Among 11 crystals that contain barium, we are looking for one with a heat capacity at 300 K of 24.6 J/(K·mol of atoms), within 0.2 J/(K·mol of atoms). We compute the heat capacity at 300 K for one crystal after another, using PBEsol in VASP 6.6.1. Here is the mean atomic mass of each candidate, known before the search starts.

```
candidate,structure,mean atomic mass (u)
BaSr3S4,Pm-3m,66.1
Ba3SrCl8,Pm-3m,65.3
BaTaO3,cubic perovskite,73.3
BaCu2Se2,I4/mmm,84.5
BaAuSb,P6_3/mmc,152.0
BaClF,P4/nmm,63.9
BaO2,I4/mmm,56.4
BaSi2,CdI2 type,64.5
BaIF,P4/nmm,94.4
BaBrF,P4/nmm,78.7
BaGaSiH,P3m1,59.0
```

We can use a trend from earlier results: among crystals that contain barium, the mean atomic mass and the heat capacity at 300 K mostly rise together. So when the heat capacity at 300 K should be higher, we pick a candidate whose mean atomic mass is higher. The first candidate is BaCu2Se2, which gives 25.5 J/(K·mol of atoms). The result exceeds the target. The next choice, BaBrF, has a lower mean atomic mass of 78.7 u and gives 24.7 J/(K·mol of atoms). So this crystal is the one we wanted, and we are done.